At what thickness of a film with (010) faces does CuSbSe2 (Pnma) reach a mean nearest-neighbour distance of 2.4385 Å, to within 0.0002 Å? I run PBE calculations in GPAW to answer that. I can run the calculations at 4, 6.1, 8.1 and 10.1 Å and at no other settings.

At 4 Å, the first run comes out at 2.4121 Å. A value below the target came from the very first run, which used an extreme setting. Only the settings on the opposite side are left, and 8.1 Å is tried next, giving 2.4385 Å. That is within the tolerance, and the search stops here.